Identifying a crystal with a given maximum zone-centre phonon frequency without LO shift among crystals of two elements

For 15 crystals of two elements, the maximum zone-centre phonon frequency without LO shift is computed candidate by candidate with vdW-DF-cx in SIESTA until one reaches 741.7 cm⁻¹ within 20.0 cm⁻¹.

Earlier calculations give the mean nearest-neighbour distance of each candidate:

\begin{tabular}{lrr}
\hline
candidate & structure & mean nearest-neighbour distance (Å) \\
\hline
TaSn & P6\_3/mmc & 2.74 \\
Ca2P & R-3m & 2.82 \\
LuH2 & fluorite & 2.15 \\
LaIn3 & Cu3Au type & 3.35 \\
InSe & P6\_3/mmc & 2.68 \\
Li2O & Pn-3m & 1.83 \\
InSe & C2/m & 2.71 \\
CsF & CsCl type & 3.08 \\
GaAs & zinc blende & 2.48 \\
TiN & rock salt & 2.11 \\
K2S & antifluorite & 3.20 \\
WMo & Cmme & 2.73 \\
NbN & rock salt & 2.20 \\
SrLi2 & cubic Laves & 3.42 \\
ZrO2 & fluorite & 2.20 \\
\hline
\end{tabular}

Earlier results for crystals of two elements show that a larger mean nearest-neighbour distance mostly accompanies a lower maximum zone-centre phonon frequency without LO shift. This trend guides the choice of candidates.

The search starts with LaIn3: 138.4 cm⁻¹. The result is too low. Next is a crystal with a smaller mean nearest-neighbour distance: GaAs, with 2.48 Å. It gives 262.1 cm⁻¹. The last value lies below the target. Moving to a smaller mean nearest-neighbour distance, Li2O (1.83 Å) is calculated, and 738.1 cm⁻¹ is obtained. With this result, the crystal matching the target of 741.7 cm⁻¹ is found.